Using VASP with PBEsol, the workflow calculates the mean nearest-neighbour distance of 10 crystals of space group Amm2 one by one until it finds a value of 2.135 Å, within 0.030 Å. For all candidates the mean atomic mass is known in advance, as the following table shows.

| candidate | mean atomic mass (u) |
|---|---|
| ZnBe3O4 | 20 |
| PdIr5SiGe2 | 138 |
| Ni2CuAg | 72 |
| V2Si3Ge | 43 |
| Si3SnC4 | 31 |
| Ga4In4SbAs7 | 87 |
| Co9Cu5 | 61 |
| Al3InP4 | 40 |
| GaInB2N4 | 33 |
| Co5RuW2 | 95 |

The choice is guided by earlier results for crystals of space group Amm2, where the mean nearest-neighbour distance is mostly larger when the mean atomic mass is higher.

For Ga4In4SbAs7, the first crystal calculated, the mean nearest-neighbour distance is 2.528 Å. With the last result too high, Al3InP4 is chosen next for its lower mean atomic mass of 40 u. Its calculation gives 2.385 Å. This is too high, so the next candidate should have a lower mean atomic mass. The choice is ZnBe3O4, whose mean atomic mass is 20 u, and it gives 1.660 Å. Drawing a straight line through the two most recent results places the target near a mean atomic mass of 33 u. The nearest remaining crystal is GaInB2N4, at 33 u, which yields 1.724 Å. After four runs, the workflow stops without a crystal that meets the target of 2.135 Å. The results and the search rule both point to a mean atomic mass between 33 u and 40 u, but no candidate left untried lies there. Of the crystals computed, Al3InP4 came nearest, with 2.385 Å.